We search 12 crystals of four elements for a formation energy of -3.30 eV/atom, within 0.10 eV/atom, and calculate the formation energy for one candidate at a time with MACE-MPA-0 in MACE.

Earlier calculations supply the mean nearest-neighbour distance for all candidates, and I list them here.

<table>
<tr><th>candidate</th><th>structure</th><th>mean nearest-neighbour distance (Å)</th></tr>
<tr><td>NaMgAlO3</td><td>C2/c</td><td>1.9065</td></tr>
<tr><td>V2SiS2N2</td><td>P-6m2</td><td>2.0675</td></tr>
<tr><td>AlIn3Sb3N</td><td>P3m1</td><td>2.5538</td></tr>
<tr><td>Hf2Mo2CN</td><td>Cmmm</td><td>2.1532</td></tr>
<tr><td>Fe4NiPtIr2</td><td>C2/m</td><td>2.6030</td></tr>
<tr><td>Fe2Co3Ni6Ru</td><td>Cm</td><td>2.4996</td></tr>
<tr><td>Ba2NaBrO6</td><td>Fm-3m</td><td>2.0998</td></tr>
<tr><td>HfVNiSi2</td><td>I-4m2</td><td>2.4443</td></tr>
<tr><td>TaReTe2S2</td><td>Imm2</td><td>2.5194</td></tr>
<tr><td>Zr2TiTaO8</td><td>C2/m</td><td>2.0254</td></tr>
<tr><td>CoIr2RuSi8</td><td>P4mm</td><td>2.4084</td></tr>
<tr><td>La2MgGeO6</td><td>P4/mmm</td><td>2.0573</td></tr>
</table>

The choice follows a trend from earlier results. In crystals of four elements, the formation energy is mostly higher when the mean nearest-neighbour distance is larger.

Our first calculation treats La2MgGeO6 and gives a formation energy of -2.89 eV/atom.

Since the last value is too high, the next candidate is Zr2TiTaO8, with a smaller mean nearest-neighbour distance of 2.0254 Å. We obtain -3.25 eV/atom.

This matches -3.30 eV/atom within the tolerance, so the search ends here after two runs.